Setting the biaxial strain in the (0001) plane to match a wanted effective hole mass for WS2 (R3m)

We want to find the biaxial strain in the (0001) plane at which WS2 (R3m) has an effective hole mass of 0.623 mₑ, give or take 0.008 mₑ. The runs use PBEsol+D3(BJ) in the unnamed plane-wave code. You can choose from -2.25, -1.5, -0.75 and 0 %. Other settings cannot be run.

Our first setting is -2.25 %, which gives 0.645 mₑ.

With the first run at the end of the range already too high, every remaining candidate lies on one side. The workflow picks -0.75 % and obtains 0.567 mₑ.

From the last two runs, a linear estimate lands at about -1.83 %. The closest setting we have is -1.5 %. There the value is 0.603 mₑ.

The search ends without a match. The target 0.623 mₑ lies between the results for -2.25 % and -1.5 %, which are neighbouring settings, but neither result is within the tolerance. The closest is -1.5 %, with 0.603 mₑ. A straight line between the two results reaches the target at about -1.86 %.